Which of 10 crystals of space group R32 that contain oxygen has a volume per atom of 10.51 Å³, within 0.09 Å³? The volume per atom is calculated one candidate at a time with PBE in CP2K.

The candidates and their known mean atomic mass are listed here.

```
candidate  mean atomic mass (u)
BaZrAl2O6                 37.85
LuGaO3                    58.54
TiFeO3                    30.34
ScAlO3                    23.99
SrTiAl2O6                 28.54
ScGaO3                    32.54
Sc2NbPbO6                 48.60
YAl2GaO6                  30.86
ScInO3                    41.55
YAlO3                     32.78
```

In earlier results for crystals of space group R32 that contain oxygen, mean atomic mass and volume per atom mostly rise together. We pick candidates with this in mind.

A first calculation on LuGaO3 gives 12.09 Å³.

The result exceeds the target. We move to ScInO3, with a lower mean atomic mass of 41.55 u, and get 12.69 Å³.

For ScInO3, the value moved the wrong way. The mean atomic mass is therefore not the only factor. The search goes on. To bring the value down, a crystal with a lower mean atomic mass is chosen. This is ScAlO3 (23.99 u), which gives 10.32 Å³.

Linear estimate: a mean atomic mass of about 25.40 u. Nearest candidate left: SrTiAl2O6, with 28.54 u. Result: 10.45 Å³.

This crystal matches the target. No further candidates are needed.